## Searching crystals of space group P-4m2 for a crystal with the density I need

The aim is to find, among 11 crystals of space group P-4m2, a crystal whose density is 13.9 g/cm³ to within 0.2 g/cm³. Each candidate is calculated in turn with MACE-MPA-0 using MACE 0.3.16.

Each candidate comes with a known mean atomic mass, listed here.

```
candidate    mean atomic mass (u)
Mn2Ni3Pd3                   75.65
HfSi3C4                     38.85
TiFe2Co2Ni7                 57.36
Nb2Co3Pt3                  118.48
Ca4Te3Se                    77.76
TiSi3C4                     22.52
Zr2HfSnO8                   50.64
AlBAs2                      46.91
Si3Ge                       39.22
In3BP2N2                    55.65
SrCu2Sb2                    91.65
```

Since earlier results for crystals of space group P-4m2 show that a higher mean atomic mass mostly comes with a higher density, that relation is used to decide which candidate to try.

Starting with TiFe2Co2Ni7, the calculation gives 8.3 g/cm³. The result is too low, so a crystal whose mean atomic mass is higher comes next. That is Nb2Co3Pt3 (118.48 u), which gives 13.8 g/cm³. This is the crystal we were looking for, so the search stops here.